**Which biaxial strain in the (110) plane gives Al5CuW2 (P4/mmm) the density we want?**

I want the density of Al5CuW2 (P4/mmm) to come to 8.18 g/cm³, within 0.02 g/cm³, and I search for the biaxial strain in the (110) plane that achieves this with PBE calculations in Quantum ESPRESSO. Runs are available at -1.6, -0.8, 0, +0.8 and +1.6 % and at no other setting.

I begin with 0 %, which yields 7.97 g/cm³. The value so far is too low. Since stretching a crystal usually lowers its density, I know which side to search on, and I try -1.6 % next. It gives 8.18 g/cm³. That is within the tolerance, which ends the search.